Target: a minimum direct gap of 1.858 eV for Ge3N4 (I-43d), within 0.010 eV, to be reached by adjusting the biaxial strain in the (110) plane. Runs use PBE in VASP 6.6.1. Possible settings: -2.25, -1.5, -0.75 and 0 % only.

Starting at 0 %: 1.629 eV.

Since the first run was at the end of the range and already came out too low, the search can move in one direction only. -0.75 % gives 1.731 eV.

A linear estimate from the last two runs points to about -1.68 %. The closest available setting, -1.5 %, gives 1.804 eV.

A straight line through the last two runs reaches the target at about -2.05 %. The nearest available setting is -2.25 %, which gives 1.853 eV.

Target reached within the tolerance after four runs, so no further runs are needed.